The question is which of 13 crystals of space group Imm2 has a minimum direct gap of 2.06 eV, within 0.20 eV. The minimum direct gap is calculated for one candidate at a time with HSE06@PBE in GPAW 26.7.0. The crystal structures had previously been relaxed with PBEsol.

The mean atomic mass of each candidate is already known and is listed in the following table.

```
candidate   mean atomic mass (u)
Al3Ga2P5                   37.53
K3AuH4O4                   31.86
Al2GaAs2P                  50.75
Mg2Cd3SeS4                 59.31
MgZn2Te2Se                 81.54
AlGaInN3                   42.26
SrHfGa2O6                  50.16
SrHfAl2O6                  41.61
CaHfAl2O6                  36.85
Al2InAs3                   65.59
Si2SnCO8                   26.24
BaHfAl2O6                  46.58
ZnHgPbTe3                 142.66
```

The selection relies on a trend found earlier for crystals of space group Imm2: a higher mean atomic mass mostly accompanies a smaller minimum direct gap.

The first calculation, for AlGaInN3, yields a minimum direct gap of 2.33 eV.

Too high a result calls for a higher mean atomic mass. The candidate BaHfAl2O6, at 46.58 u, gives 5.70 eV.

The result for BaHfAl2O6 moved away from the target, contrary to the rule of thumb, so the mean atomic mass alone does not determine the outcome. The search continues. Being above the target, the result points to a crystal with a higher mean atomic mass. For ZnHgPbTe3, with 142.66 u, the calculation gives 1.35 eV.

Being below the target, the result points to a crystal with a lower mean atomic mass. For MgZn2Te2Se, with 81.54 u, the calculation gives 2.08 eV.

The crystal sought has thereby been found, after four runs in total.